We looked for the biaxial strain in the (110) plane at which the band gap of Ba2ZrPbO6 (P4/mmm) comes to 1.178 eV, allowing a tolerance of 0.010 eV. Each run used vdW-DF-C09 in SIESTA. Bear in mind that we can only look at -1, -0.5, 0, +0.5 and +1 %, since those are the settings for which runs can be done here.

At +1 %, the starting point, the result is 0.936 eV. The first run sat at one end of the available settings and its value came out too low. That leaves only the settings on one side, so the next run uses 0 %, which gives 1.059 eV. A straight line through the last two runs reaches the target at about −0.97 %. The nearest available setting is −1 %, which gives 1.178 eV. This is within the tolerance of the target, so the search stops here after three runs.

The following table gathers the runs described above, listed in the sequence in which they were made.

```
strain (%)  band gap (eV)
1                   0.936
0                   1.059
−1                  1.178
```